# Search among crystals of space group P3m1 that contain selenium for a target minimum optical phonon frequency

Which of 8 crystals of space group P3m1 that contain selenium has a minimum optical phonon frequency of 22 cm⁻¹, within 1 cm⁻¹? Candidates are run in turn with r2SCAN in the unnamed code. The table below gives the mean atomic mass of every candidate, known in advance.

```
candidate   mean atomic mass (u)
BeCd5Se3S3                 75.35
Mg6TeSe5                   55.69
ZnCdTeSe                   96.09
Mg2Zn2SeS3                 44.32
Zn5CdSe2S4                 60.46
MgCd5Se6                   88.35
HgPbTeSe                  153.59
Cd4TeSe3                  101.77
```

For crystals of space group P3m1 that contain selenium, earlier results link a higher mean atomic mass to a mostly lower minimum optical phonon frequency. The next candidate is chosen on that basis.

The search begins with Mg6TeSe5, for which the result is 29 cm⁻¹.

Since the result is above target, MgCd5Se6 is chosen for its higher mean atomic mass of 88.35 u. It gives 22 cm⁻¹.

This is the crystal that was looked for, and the search ends.